Which of 10 crystals that contain lead has a band gap of 5.8 eV, within 0.1 eV? We calculate the band gap for one candidate at a time with PBE0@PBE in GPAW 26.7.0. Before these calculations, each structure was relaxed with PBEsol.

As a guide, here is the known mean atomic mass of every candidate.

```
candidate          mean atomic mass (u)
BaPbF6 (R-3m)                        57
Ba2PbO4 (I4/mmm)                     78
Cs2CdPbF6 (Fm-3m)                    70
CsPbBr3 (I4/mcm)                    116
ZnHgPbS3 (P3m1)                      95
CaHf2PbO6 (Pmm2)                     70
PbS (rock salt)                     120
CdPbS2O6 (Pm)                        48
WPbO4 (Pnna)                         76
PbF2 (fluorite)                      82
```

A guide for crystals that contain lead: when the mean atomic mass is higher, the band gap is mostly smaller. Earlier results show this.

PbS is tried first. Its band gap is 1.4 eV. The result falls short of the target, so a lower mean atomic mass is needed. BaPbF6 has 57 u and gives 6.0 eV. This lies above the target. We move to a higher mean atomic mass and pick Cs2CdPbF6 (70 u). It gives 5.8 eV. So this crystal is the one. The search took three runs.